Runs with PBEsol in ABINIT determine at which biaxial strain in the (0001) plane the minimum direct gap of Mo4Se7S (P3m1) comes to 0.845 eV, within 0.020 eV. The crystal structures were relaxed beforehand with PBE+D3(BJ). The available settings are limited to -1.6, -0.8, 0, +0.8 and +1.6 %.

At +0.8 %, the first run yields 0.921 eV. Since the value is too high and one point gives no direction, +1.6 % is tried next, giving 0.843 eV. This is within tolerance of the target, 0.845 eV, and the search ends after two runs.